Finding the biaxial strain in the (0001) plane that gives Al2GaInO6 (R3) a set mean nearest-neighbour distance

We sought the biaxial strain in the (0001) plane at which the mean nearest-neighbour distance of Al2GaInO6 (R3) reached 1.9350 Å to within 0.0010 Å, using PBE calculations in VASP 6.6.1. Only the settings -0.8, 0, +0.8 and +1.6 % were accessible to the calculations.

At +1.6 %, the first result was 1.9440 Å. The result so far was too high. It is known that stretching a crystal usually moves its atoms apart, so +0.8 % was chosen next and gave 1.9350 Å. This was within the tolerance, and the search ended after two runs.